**Density of states near the Fermi level of TiWN (P3m1) as a function of strain along [0001] under uniaxial stress**

Below, the strain along [0001] under uniaxial stress is varied for TiWN (P3m1) until its density of states near the Fermi level lies within 0.005 states/eV per atom of 0.430 states/eV per atom. The calculations were done in CP2K with PBE. Results can be looked up for the settings -3, -1.5, 0, +1.5 and +3 %, but not for any intermediate setting.

The search begins with a run at -3 %. The result is 0.382 states/eV per atom. With the first run at the edge of the range and its value too low, there is just one direction left. We continue with 0 % and obtain 0.427 states/eV per atom. The result lies within the tolerance, and no further runs are needed.